The task is to find which of 10 crystals of two elements has a basal-plane thermal expansion coefficient at 300 K of 27.5 ×10⁻⁶/K, within 0.4 ×10⁻⁶/K. The basal-plane thermal expansion coefficient at 300 K is calculated for one candidate at a time with r2SCAN in VASP 6.6.1. Values of Debye temperature for the candidates, as obtained in earlier calculations, are collected below.

| candidate | elastic Debye temperature (K) |
|---|---|
| MoSi2 (P6_222) | 706.9 |
| SiGe (P-3m1) | 474.7 |
| TaPd (P4/mmm) | 304.3 |
| SiC (wurtzite) | 1191.4 |
| AlAs (wurtzite) | 400.3 |
| TiO2 (I4_1/amd) | 600.8 |
| SiO2 (P3_221) | 572.9 |
| Mg2Ge (P4/nmm) | 385.4 |
| SiC (P6_3mc) | 1196.0 |
| TiN (P6_3/mmc) | 713.8 |

Among crystals of two elements, a higher Debye temperature has in earlier results mostly gone with a smaller basal-plane thermal expansion coefficient at 300 K, and the choice is made accordingly.

The first calculation, for SiGe, gives 3.9 ×10⁻⁶/K. The result is too low. The next candidate therefore has a lower Debye temperature: Mg2Ge, at 385.4 K, which gives 27.7 ×10⁻⁶/K. This lies within the tolerance, which identifies this crystal as the one sought.